Which of 10 crystals that contain oxygen has a Young's modulus of 139 GPa, within 4 GPa? To answer this, the Young's modulus is calculated candidate by candidate at the MACE-MPA-0 level using MACE 0.3.16. The candidates are listed below together with their formation energy, as obtained in earlier calculations.

| candidate | formation energy (eV/atom) |
|---|---|
| LaGdTeO2 (P3m1) | −3.0086 |
| ZnAgP2HO7 (P-1) | −1.8565 |
| Zn2GaAgO4 (P2/m) | −1.2971 |
| La2YCu3O6 (C2/m) | −2.4832 |
| CsNb2BiO7 (P4/mmm) | −2.3171 |
| Zr4Zn3SnO12 (Im-3) | −2.5790 |
| K2ZrAlBO6 (R3m) | −2.6892 |
| Y2O3 (Pbcn) | −3.6413 |
| Zn5BeO6 (P31m) | −1.7608 |
| YScSi2O7 (C2/m) | −3.3639 |

Previous results for crystals that contain oxygen reveal an inverse correlation: those with a higher formation energy mostly exhibit a lower Young's modulus. This informs the order of evaluation. We begin with K2ZrAlBO6, for which the Young's modulus is 54 GPa. Since the result lies below the target, the next candidate should have a lower formation energy. The choice is Y2O3 (−3.6413 eV/atom), giving 164 GPa. The last two results, joined by a straight line, point to a formation energy of about −3.4249 eV/atom. Among the candidates left, YScSi2O7 is nearest, with −3.3639 eV/atom, and gives 163 GPa. As this exceeds the target, a crystal with a higher formation energy is chosen next: LaGdTeO2, with −3.0086 eV/atom, which gives 110 GPa. On the basis of the results obtained and the rule guiding the search, the sought crystal is expected to have a formation energy between −3.3639 eV/atom and −3.0086 eV/atom. None of the remaining untested candidates falls within this interval, and the search therefore ends without a match after four runs. The closest result was obtained for YScSi2O7, at 163 GPa.